For MgGa2Te4 (I-4), we search for the share of Te replaced by Se at which the longitudinal speed of sound equals 3.137 km/s within 0.030 km/s. All runs use PBEsol in the unnamed code. Only 0, 25, 50, 75 and 100 % are available as settings for the runs.

The first run, at 100 %, gives 3.659 km/s. The run at the extreme setting returns a value above the target. This leaves settings on one side only, and the next candidate there is 50 %. It yields 3.392 km/s. A linear estimate puts the target at about 2 %. The closest available setting is 0 %, which yields 3.120 km/s. We accept this result, since it falls within the tolerance around the target 3.137 km/s. The search ends after three runs.